The biaxial strain in the (110) plane at which Nb6PdPt (P4/mmm) attains a prescribed strain normal to the plane

This section determines, by calculation with PET-OMAD-S in UPET, the biaxial strain in the (110) plane that gives Nb6PdPt (P4/mmm) a strain normal to the plane of 1.24 % to within 0.10 %. At settings other than -1, -0.5, +0.5 and +1 %, no runs could be done.

A first run is made at -0.5 %. It gives 0.60 %. The current result is too low, and a crystal that is stretched in a plane usually gets thinner across it. This fixes the side on which the next setting is chosen. At -1 % the calculation gives 1.21 %. The result therefore agrees with the target of 1.24 % within the tolerance, and no further run is needed.